The target is an in-plane stress of 10.735 GPa for TaMo2N3 (P-3m1). A deviation of up to 1.000 GPa is acceptable. We change the biaxial strain in the (10-10) plane and calculate with PET-OMat-S in UPET. Keep in mind that only a few settings are available. They are -1.5, -0.75, +0.75 and +1.5 %.

Our starting point is +0.75 %. There the calculation gives 5.153 GPa. The current value is too low. Here the physics helps, since more stretching needs more tensile stress. The next setting is therefore +1.5 %. It gives 10.060 GPa. We have hit the target within the tolerance. The search is over.